### Which of the films that contain gallium has the wanted ionisation energy

Which of 11 films that contain gallium has an ionisation energy of 6.2 eV, within 0.1 eV? The ionisation energy is calculated with PBE+D3 in CP2K, one candidate at a time. The crystal structures were relaxed beforehand with PBE, a different method from the one used for the values here. The following table collects the band gap of the candidates from earlier calculations.

| candidate | crystal structure | film | band gap (eV) |
|---|---|---|---|
| LiGaAsI(11-20) | R3m | 10.4 Å | 1.0 |
| AlGa3Bi2As2(010) | Cm | 10.8 Å | 0.4 |
| Cs2GaAgF6(110) | Fm-3m | 12.7 Å | 2.7 |
| Ga2SbP(11-20) | P3m1 | 4.1 Å | 1.6 |
| Al2Ga2InSb5(100) | Imm2 | 4.5 Å | 1.2 |
| Al2Ga3As3P2(11-20) | R3m | 4.0 Å | 1.9 |
| AlGaInN3(11-20) | P3m1 | 9.9 Å | 1.0 |
| GaAl3N4(11-20) | P3m1 | 4.7 Å | 1.8 |
| GaInSb2(11-20) | P3m1 | 9.1 Å | 0.9 |
| Ga2In3P5(100) | I-4m2 | 6.1 Å | 0.5 |
| GaInS3(010) | Cm | 5.8 Å | 1.9 |

To choose among the candidates, we use what earlier results for films that contain gallium show: a larger band gap mostly comes with a higher ionisation energy. We begin with LiGaAsI(11-20). Its ionisation energy comes out as 5.0 eV. The value is too low. A larger band gap should help, so Cs2GaAgF6(110) (2.7 eV) is next. Its result is 6.4 eV. The value is too high. A smaller band gap should help, so GaInS3(010) (1.9 eV) is next. Its result is 6.2 eV. The search ends with this crystal, after three runs.